The 14 crystals that contain nitrogen are searched for a band gap of 4.201 eV, within 0.100 eV, by calculating one candidate at a time with PBE0 in the unnamed plane-wave code. The structures used here are those relaxed with PBE.

Known mean atomic mass of the candidates:

\begin{tabular}{lrr}
\hline
candidate & structure & mean atomic mass (u) \\
\hline
ScAlIn2N4 & Pmmm & 45 \\
ScInN2 & R-3m & 47 \\
ScAl3N4 & Pm-3m & 23 \\
ScAlIn2N4 & C2 & 45 \\
YSc2Al2GaN6 & C2 & 32 \\
YSc3AlGaN6 & C2 & 34 \\
YAl4GaN6 & C2 & 29 \\
YAlIn2N4 & Cm & 50 \\
ScAlIn2N4 & Cm & 45 \\
Sc2Al2InN5 & Cm & 33 \\
YAlInN3 & P3m1 & 45 \\
Sc2Ga2InN5 & Cm & 41 \\
GaInN2 & R-3m & 53 \\
AlBN2 & P-4m2 & 16 \\
\hline
\end{tabular}

The choice is guided by earlier results for crystals that contain nitrogen: where the mean atomic mass is higher, the band gap is mostly smaller.

Starting with ScAlIn2N4 (Pmmm) gives 2.583 eV.

To bring the value up, ScAl3N4 with a lower mean atomic mass (23 u) is calculated next: 4.165 eV.

The value falls inside the tolerance, so the search stops with this crystal.